Which of 10 crystals of space group Pm-3m has a longitudinal speed of sound of 3.233 km/s, within 0.200 km/s? The longitudinal speed of sound was calculated with PBEsol in ABINIT 10.8.3, one candidate at a time.

The candidates are listed below together with their mean atomic mass, which was already available.

| candidate | mean atomic mass (u) |
|---|---|
| Lu3TiN4 | 78.6 |
| Hf4O | 146.0 |
| Na3AuO | 56.4 |
| Li4I3Cl | 55.5 |
| Rb3AuO | 93.9 |
| Ba3MgO | 90.5 |
| Ti4C3N | 30.2 |
| LuTi3N4 | 46.8 |
| Li3AuO | 46.8 |
| Ag4I3Br | 111.5 |

The choice is guided by earlier results for crystals of space group Pm-3m. In these, crystals with a higher mean atomic mass mostly have a lower longitudinal speed of sound. A first calculation for Lu3TiN4 yields a longitudinal speed of sound of 6.280 km/s. The result lies above the target. We therefore moved to a higher mean atomic mass and tried Ag4I3Br (111.5 u), which gives 3.043 km/s. So this is the crystal we were after, and no further candidates need checking.